The biaxial strain in the (001) plane at which the density of Zn2SeS (P-4m2) attains 4.55 g/cm³, to within 0.01 g/cm³, is to be determined. For this purpose, calculations are carried out with PBE using VASP 6.6.1. The settings open to calculation are restricted to 0, +1, +2 and +3 %.

A value of 4.60 g/cm³ results from the first run, at 0 %.

Because the current result is too high and stretching a crystal usually lowers its density, the search proceeds to +1 %. The value found there is 4.56 g/cm³.

This value lies within the tolerance of the target, so the search is concluded after two runs.